### Finding the biaxial strain in the (0001) plane that gives Ba2TaBiO6 (R-3) a wanted maximum zone-centre phonon frequency without LO shift

Question: at what biaxial strain in the (0001) plane is the maximum zone-centre phonon frequency without LO shift of Ba2TaBiO6 (R-3) equal to 772 cm⁻¹, within 2 cm⁻¹? Method: PBEsol calculations with the unnamed plane-wave code. The choice is limited to -1.6, -0.8, 0, +0.8 and +1.6 %, the only settings at which runs can be made.

The first run, at 0 %, gives 761 cm⁻¹. The result lies below the target. A second run at +0.8 % shows which way to go: it gives 751 cm⁻¹. A linear estimate from the last two runs points to about -0.88 %, so we run at -0.8 %, the closest setting, and get 771 cm⁻¹. That is close enough to the target of 772 cm⁻¹, and we are done after three runs.